# The density of B4SbP3 (P-43m) as a function of biaxial strain in the (110) plane

We searched for the biaxial strain in the (110) plane that brought the density of B4SbP3 (P-43m) to 4.07 g/cm³, to within 0.01 g/cm³, using GFN1-xTB calculations in tblite 0.8.0. Only a fixed set of settings was available for the simulations: 0, +1, +2 and +3 %.

At 0 %, the starting point, the result was 4.10 g/cm³. With the current value too high, the search drew on a basic fact: stretching a crystal usually lowers its density. Following it, the next run was made at +2 % and gave 3.97 g/cm³. The results at 0 % and +2 % fell on either side of the target, so the search moved to +1 %, which gave 4.03 g/cm³. The search ended without a match. Between 0 % and +1 %, adjacent in the list of settings, the result passed through 4.07 g/cm³, but neither run was close enough. The nearer result belonged to 0 %, at 4.10 g/cm³. Drawing a straight line between the two suggested the target would be reached at roughly +0.4 %.